Using LDA in PySCF 2.15.1, I went through 15 crystals that contain tin one at a time to find one with a density of states near the Fermi level of 0.16 states/eV per atom, allowing 0.02 states/eV per atom. The structures were not relaxed in these runs, as that had already been done with PBE.

The mean atomic mass of each candidate was already known and is listed below.

```
candidate  structure  mean atomic mass (u)
SiSn       rock salt                  73.4
SiSn            P3m1                  73.4
SnP        rock salt                  74.8
GeSn2Pb         P3m1                 129.3
SiSn            R-3m                  73.4
SiSn2Pb         P3m1                 118.2
SiSn2C          P3m1                  69.4
SnSb          P4/mmm                 120.2
SiSn       CsCl type                  73.4
SnP             I4mm                  74.8
AuSn4           Ccce                 134.4
SnGeSiC         P3m1                  57.9
SnC             P3m1                  65.4
CdSnTe2         R-3m                 121.6
LaGeSn         I-4m2                 110.1
```

Earlier results for crystals that contain tin showed that those with a higher mean atomic mass mostly had a higher density of states near the Fermi level, so I used that to guide the choice.

First I calculated SiSn (rock salt). Its density of states near the Fermi level was 0.53 states/eV per atom.

Since the value was too high, I went for SnGeSiC, with a lower mean atomic mass of 57.9 u. It came out at 0.06 states/eV per atom.

A linear estimate from the previous two results put the target at a mean atomic mass near 61.2 u. Next was SnC, whose mean atomic mass of 65.4 u was the closest left, and it came out at 0.09 states/eV per atom.

Since the value was too low, I went for SiSn2C, with a higher mean atomic mass of 69.4 u. It came out at 0.16 states/eV per atom.

That was within the tolerance of the target, so this crystal was the one I was looking for.